Finding the share of Cd replaced by Zn that gives CdTe (rock salt) a target lattice parameter a

I searched for the share of Cd replaced by Zn that gives CdTe (rock salt) a lattice parameter a of 5.8427 Å, accepting a deviation of 0.0200 Å. All runs used PET-OMAD-S with UPET. The available settings are limited to 0, 25, 50, 75 and 100 %, so the answer has to be taken from among these.

At 0 %, the calculation gives 5.9943 Å. Since the starting point was an extreme setting and the result was too high, the search can only move in one direction. The next candidate is 50 %, and it yields 5.8483 Å. This meets the target within the tolerance. The search is complete after two runs.